### Finding a target minimum optical phonon frequency within crystals of space group I-4

Using PET-OMat-S in UPET, we calculate the minimum optical phonon frequency of 13 crystals of space group I-4 one by one until a value of 191.4 cm⁻¹, within 6.0 cm⁻¹, is found. The volume per atom of each candidate is known from earlier calculations and is listed in the following table.

```
candidate   volume per atom (Å³)
LiSnBO4                     11.5
LiZnAsO4                    13.4
AlGa4P5                     20.9
ZnAg2SiSe4                  24.9
Si9Ge                       20.7
CoAg2SiTe4                  29.7
LiAlSn2P4                   23.4
AlGa4As5                    23.8
ZnBeGe2N4                   10.5
LiZnPS4                     22.0
Na4VO4                      18.0
HfSi5N8                     10.7
AlGa4Sb5                    30.1
```

Earlier results for crystals of space group I-4 show a tendency for the minimum optical phonon frequency to be lower when the volume per atom is larger. This is used to guide the selection.

For AlGa4P5, the first candidate, the minimum optical phonon frequency comes out as 112.2 cm⁻¹.

The result lies below the target. Moving to a smaller volume per atom, we calculate HfSi5N8 (volume per atom 10.7 Å³) and find 86.3 cm⁻¹.

Against the expected trend, HfSi5N8 moves the result away from the target, which shows that the volume per atom is not all that counts. We continue the search. With the result below the target, we continue with ZnBeGe2N4, whose volume per atom is smaller at 10.5 Å³. It gives 190.7 cm⁻¹.

For ZnBeGe2N4 we obtain 190.7 cm⁻¹, which meets the target after three runs.